Among 13 crystals of space group I-4, one with a formation energy of -0.2013 eV/atom, within 0.0500 eV/atom, is sought. Calculations with PBEsol in VASP 6.6.1 are run one candidate at a time.

We start from known values of the mean nearest-neighbour distance. Earlier calculations give them for all candidates, as listed below.

| candidate | mean nearest-neighbour distance (Å) |
|---|---|
| Ga4Ge2SeS | 2.43 |
| LaPS4 | 2.21 |
| GaIn4As5 | 2.55 |
| AgAuRe2O8 | 1.87 |
| ScAl2GaN4 | 1.93 |
| ScTaVAlO8 | 1.87 |
| Zn2InPN4 | 1.82 |
| ZnGaInTe4 | 2.67 |
| Cu2GeSnP4 | 2.29 |
| InTlTe5 | 2.87 |
| GaIn4Sb5 | 2.74 |
| CdAg2SiTe4 | 2.63 |
| AlCdSbS4 | 2.36 |

We choose candidates using a trend in earlier results for crystals of space group I-4. In these, the formation energy is mostly higher when the mean nearest-neighbour distance is larger.

First, ScAl2GaN4 is calculated. The result is -1.2768 eV/atom.

The value falls short of the target. Ga4Ge2SeS, whose mean nearest-neighbour distance is larger at 2.43 Å, is calculated next. It gives -0.2817 eV/atom.

A straight line through the last two results puts the target at a mean nearest-neighbour distance of about 2.47 Å. Of the candidates left, GaIn4As5 comes nearest, with 2.55 Å. It gives -0.2153 eV/atom.

This is the crystal we were looking for. No more candidates are needed.